We now use MACE 0.3.16 and MACE-MPA-0 to find out at what share of Si replaced by Ge the formation energy of PdSi (Pnma) comes to -0.4934 eV/atom, allowing a tolerance of 0.0050 eV/atom. We are limited to a fixed set of settings here, namely 0, 25, 50, 75 and 100 %, so no other values can be chosen.

Our first calculation is at 75 %. The result is -0.4763 eV/atom. This is above the target. To see which way to move, we need a second run, so we try 25 % and get -0.5239 eV/atom. A linear estimate from the last two runs points to about 57 %. The nearest setting we can use is 50 %, and it gives -0.4908 eV/atom. That is close enough to the target of -0.4934 eV/atom, and we can stop.